I wanted one of 14 crystals of space group P3m1 that contain sulfur with an effective hole mass of 0.315 mₑ, within 0.010 mₑ. The candidates were calculated one by one with r2SCAN in VASP 6.6.1. Earlier calculations give the following minimum direct gap for the candidates:

| candidate | minimum direct gap (eV) |
|---|---|
| Ge3TeSeS | 0.781 |
| CaHfS3 | 1.629 |
| Cd5Hg3SeS7 | 0.446 |
| Cd5PbSe3S3 | 1.343 |
| Be3Cd3SeS5 | 2.134 |
| CdSnPbS3 | 0.738 |
| Zn5Cd3S8 | 1.705 |
| Zn5HgSe2S4 | 1.236 |
| Mg3CdTeS3 | 1.479 |
| Zr2HfPb3S9 | 1.246 |
| MgCd2Se2S | 1.349 |
| BeCd5Se3S3 | 1.227 |
| Mg3Hg3SeS5 | 0.493 |
| Zn3Cd3TeS5 | 0.678 |

What helps here is that, in earlier results for crystals of space group P3m1 that contain sulfur, a larger minimum direct gap has mostly come with a larger effective hole mass. So the minimum direct gap can guide which one to check.

The first candidate is Zn5Cd3S8, and its effective hole mass comes out at 0.638 mₑ.

That's above the target. Next is Zn3Cd3TeS5, whose minimum direct gap is smaller at 0.678 eV, and it gives 0.318 mₑ.

This one meets the target of 0.315 mₑ, so the search ends here after two runs.